Bi2Sb2Te3Se3 (Cm): finding the share of Te replaced by S that gives the wanted volume per atom

For Bi2Sb2Te3Se3 (Cm), which share of Te replaced by S gives a volume per atom of 28.120 Å³? A result within 0.200 Å³ counts. We find out with PET-MAD-S 1.6+D3(BJ) in UPET. The calculations can be done at 0, 16.7, 66.7, 83.3 and 100 %. No other settings are available.

First run: at 100 %, we get 26.456 Å³.

Since the first setting was at the end of the list and gave a value that is too low, the remaining settings all lie on one side. We take 83.3 %. The result is 27.260 Å³.

Using a straight line through the last two runs, we expect the target near 65 %. The closest setting is 66.7 %, and it gives 28.028 Å³.

The search ends here, after three runs, since this result meets the target within the tolerance.

The following table sums up the runs. Rows follow the order in which they were made.

```
share replaced (%)  volume per atom (Å³)
100                               26.456
83.3                              27.260
66.7                              28.028
```